At which strain along [100] under uniaxial stress does the volume per atom of Re3B (Cmcm) reach 12.549 Å³, within 0.006 Å³? We answer this with PET-OMat-S calculations in UPET 0.3.1. The choice is limited to -1, 0, +1 and +2 %, the only settings at which runs can be made.

We start at 0 % and get 12.587 Å³.

The current value is too high. Since stretching a crystal usually gives it more volume, we choose -1 %, and the result is 12.550 Å³.

That is close enough to 12.549 Å³, so we stop.